For Y2ScInN4 (R3m), the pressure required for a density of 6.55 g/cm³ within 0.03 g/cm³ is located by successive MACE-MPA-0 runs in MACE 0.3.16. Calculations are available only at the following settings: 0, 4, 8 and 16 GPa.

Starting at 0 GPa, the calculation returns 6.04 g/cm³. The result so far is too low. Given that pressure raises the density, 4 GPa is chosen next and yields 6.18 g/cm³. Taking the last two results as linear gives about 14.6 GPa for the target. The nearest available setting is 16 GPa, with 6.55 g/cm³. With this result inside the tolerance, the search concludes after three runs.

For reference, the full set of runs is tabulated below in order of execution.

| pressure (GPa) | density (g/cm³) |
|---|---|
| 0 | 6.04 |
| 4 | 6.18 |
| 16 | 6.55 |